### Which biaxial strain in the (0001) plane gives AlGa2N3 (P3m1) the band gap we want

This search looks for the biaxial strain in the (0001) plane that gives AlGa2N3 (P3m1) a band gap of 2.252 eV, within 0.020 eV. All runs use PBE in PySCF 2.15.1. The structures used here come from an earlier relaxation with PBEsol. The available settings are 0, +1, +2 and +3 %, and no others can be run.

Our first run is at 0 %, with a result of 2.342 eV. The first run already used the setting at one end of the range, and the result came out too high. That leaves only the settings on one side, so the next run uses +2 %, which gives 2.111 eV.

The last two runs, joined by a straight line, point to about +0.8 %. So we take +1 %, the closest available setting, which gives 2.265 eV. This is close enough to the target of 2.252 eV, which ends the search after three runs.